For HgTe (zinc blende), the pressure giving a maximum zone-centre phonon frequency without LO shift of 115.4 cm⁻¹ within 1.0 cm⁻¹ is located by calculations with PBE in VASP 6.6.1. Calculations are available only at the following settings: 0, 1, 2, 3 and 4 GPa.

Starting at 0 GPa, the calculation returns 96.8 cm⁻¹.

The first run used the extreme setting at one end of the available range, and its value was already too low. Only settings on one side of it could therefore raise the value, and the next run used 1 GPa, which gave 103.5 cm⁻¹.

A linear estimate based on the last two runs points to about 2.8 GPa, and the nearest available setting, 3 GPa, yields 114.8 cm⁻¹.

This is within the tolerance, and the search was stopped after three runs.

For reference, the runs are tabulated below in the order in which they were made.

```
pressure (GPa)  max. phonon at Γ, no LO shift (cm⁻¹)
0                                               96.8
1                                              103.5
3                                              114.8
```